Here the question was which of 11 crystals of space group P-3m1 reaches a density of 5.627 g/cm³, to within 0.200 g/cm³. The candidates were done one after another with PET-OMat-S in UPET. For each candidate, the mean atomic mass is already known, as listed below.

```
candidate    mean atomic mass (u)
YAlN2                       35.98
Mn3Al2Co6Sb                 57.84
BaSrPt2As2                 127.49
SrCaCu2Sb2                  83.05
Al6NiCu2                    38.63
In2Pd9Sn                   108.84
Ge3Te2Se                    92.01
Fe5CoSe6                    67.67
CoCu                        61.24
ZnPb2Te2Se                 135.66
La3ZnTl2                   148.48
```

Earlier results for crystals of space group P-3m1 show that those with a higher mean atomic mass mostly have a higher density. That gives a sensible way to choose which candidate to try.

For the first run I took ZnPb2Te2Se, and the result is 7.616 g/cm³. Too high, so the next choice is a crystal whose mean atomic mass is lower. That is Ge3Te2Se, at 92.01 u, and it comes out at 5.969 g/cm³. From a linear estimate based on the last two results, a mean atomic mass of about 82.95 u is needed. Among the remaining crystals SrCaCu2Sb2, at 83.05 u, is nearest to that. It gives 5.537 g/cm³. That is close enough to 5.627 g/cm³, so the search stops with this crystal.